# Target mean nearest-neighbour distance for In2O3 (R-3c): a search over share of In replaced by Y

Using HSE06 in the unnamed code, I look for the share of In replaced by Y at which In2O3 (R-3c) reaches a mean nearest-neighbour distance of 2.1375 Å, within 0.0050 Å. Available settings: 0, 25, 50, 75 and 100 %. Calculations at other settings are not possible.

Run one, at 100 %: 2.2323 Å. My first run used the setting at one end of the range, and its result came out too high. That leaves only settings on one side, so I ran 75 % next, which gives 2.1893 Å. Fitting a straight line to the last two runs, I expect the target near 45 %. The run at 50 %, the nearest option, gives 2.1499 Å. The last step went the right way but not far enough, so I go on to 0 %. It gives 2.1248 Å. A linear estimate from the two latest runs gives about 25 %. The closest setting I can use is 25 %. It gives 2.1375 Å. That is within the tolerance, so the search ends here.